The aim here is to find the pressure that gives HfSe2 (CdI2 type) a density of 8.053 g/cm³ within 0.040 g/cm³. All calculations were done with vdW-DF-cx in VASP. Only 0, 1, 2, 3 and 4 GPa can be used as settings.

At 0 GPa, the first calculation yields 7.651 g/cm³. I found the value to be too low. As pressure raises the density, the next setting to try was 1 GPa, and it gave 7.873 g/cm³.

Drawing a straight line through the two most recent results puts the target at roughly 1.8 GPa. The nearest setting I can use is 2 GPa. It gives 8.058 g/cm³. The value is within the tolerance, so the search was complete after three runs.